Worked example: finding the pressure at which NbN (WC type) reaches a chosen density

We want the pressure that brings the density of NbN (WC type) to 8.200 g/cm³, with a tolerance of 0.010 g/cm³. To find it, we run calculations with PBE in ABINIT 10.8.3 at several settings. For this exercise, a calculation can be done at 0, 4, 8 and 12 GPa, but not in between or beyond these values.

At 0 GPa, the first calculation gives 8.100 g/cm³. The value so far is too low. Since pressure raises the density, the next setting should be 8 GPa. It gives 8.299 g/cm³. A straight line through the last two runs reaches the target at about 4.0 GPa. The nearest available setting is 4 GPa, and it gives 8.202 g/cm³. This is within the tolerance, so the search ends here.